## Finding a suitable minimum direct gap among crystals of space group C2

Which of 10 crystals of space group C2 has a minimum direct gap of 2.28 eV, within 0.10 eV? To answer this, we calculate the minimum direct gap with PBE in SIESTA, one candidate at a time. For each candidate, the mean nearest-neighbour distance is known from earlier calculations:

| candidate | mean nearest-neighbour distance (Å) |
|---|---|
| Si3SnO8 | 1.6755 |
| Al2GaIn2N5 | 1.9732 |
| Sc4N3F3 | 2.0815 |
| Si2SnO6 | 1.6844 |
| HfMoO5 | 1.8894 |
| Al2GaIn2P5 | 2.4334 |
| Si2SnSe6 | 2.3591 |
| Ge2SnO6 | 1.8104 |
| Al2GaIn2Sb5 | 2.7405 |
| Al2GaIn2As5 | 2.5343 |

For crystals of space group C2, a larger mean nearest-neighbour distance has mostly gone together with a smaller minimum direct gap in earlier results. We use this to decide which candidate to try.

We begin with Al2GaIn2Sb5. Its minimum direct gap comes out as 0.21 eV. Below the target: a smaller mean nearest-neighbour distance is needed, and Al2GaIn2N5, at 1.9732 Å, gives 1.41 eV. That is too low, so the next candidate should have a smaller mean nearest-neighbour distance: Si3SnO8, at 1.6755 Å. It gives 3.04 eV. Joining the last two results with a straight line points to a mean nearest-neighbour distance near 1.8143 Å. The closest remaining candidate is Ge2SnO6, at 1.8104 Å, which yields 2.34 eV. With this result the search ends: this crystal is the one that was looked for.